To find a crystal with a gap between filled and empty levels of 1.478 eV, within 0.090 eV, candidates from a set of 9 sulfur-doped crystals that contain tellurium are calculated one by one. The calculations use r2SCAN in VASP.

For each candidate, the change in volume per atom is already known from previous calculations. These values are listed below.

```
candidate    crystal structure                     defect  change in volume (%)
Mg2TeSe                 Pmn2_1  S-doped, cell of 32 atoms                  -2.5
Hg3Te2Se                 I-4m2  S-doped, cell of 30 atoms                  -0.8
Pb6Te5Se                  P2/m  S-doped, cell of 24 atoms                  -0.6
Cd2TeSe                   P3m1  S-doped, cell of 36 atoms                  -0.7
MgCdTe2                   P3m1  S-doped, cell of 36 atoms                  -1.9
Zn4TeSe3                 P-43m  S-doped, cell of 32 atoms                  -2.5
GeSn2Te2Se                P3m1  S-doped, cell of 24 atoms                  -1.5
Ga3CuAs2Te2              P-4m2  S-doped, cell of 32 atoms                   0.5
Rb2Te             antifluorite  S-doped, cell of 24 atoms                  -3.3
```

Within sulfur-doped crystals that contain tellurium, previous results show an opposite trend between the two properties: as the change in volume per atom increases, the gap between filled and empty levels mostly decreases. The next candidate is chosen with this in mind.

1. The search starts with S-doped Rb2Te, whose gap between filled and empty levels turns out to be 2.228 eV.
2. To bring the result down, the search picks a crystal with a larger change in volume per atom: S-doped Mg2TeSe (-2.5 %). It gives 2.694 eV.
3. Contrary to the rule of thumb, S-doped Mg2TeSe moved the result away from the target. The change in volume per atom alone does not decide the outcome, and the search goes on. To bring the result down, the search picks a crystal with a larger change in volume per atom: S-doped Hg3Te2Se (-0.8 %). It gives 0.000 eV.
4. To bring the result up, the search picks a crystal with a smaller change in volume per atom: S-doped MgCdTe2 (-1.9 %). It gives 1.527 eV.

The search stops here, since this crystal is the one that was looked for.